### Matching a target film height in SnO (single layer) by varying the biaxial strain in its plane

For SnO (single layer), the aim is a film height of 2.27 Å within 0.01 Å. The biaxial strain in its plane is varied, and each setting is calculated with SevenNet-l3i5 in SevenNet. The calculations are restricted to the following settings: -2, -1, 0, +1 and +2 %.

Starting at 0 %, we obtain 2.32 Å. The value is above the target. Since one run alone does not indicate the direction, we try −2 %, which gives 2.37 Å. From a straight line through the latest two values, the target falls at roughly +2.0 %. Running the nearest setting, +2 %, gives 2.27 Å. This is within the tolerance of the target, so the search ends here.